Goal: find the biaxial strain in the (0001) plane that brings the minimum direct gap of Si3Ge (R3m) to 0.648 eV, give or take 0.020 eV. Method: GFN1-xTB, code: tblite 0.8.0. Calculations can be done at 0, +1.5, +3 and +4.5 %, and at no other setting.

We start at +1.5 % and get 0.844 eV. Above target. To learn which way the value moves, we run at +3 % as well and obtain 0.658 eV. The result lies within the tolerance, and we stop the search at this point.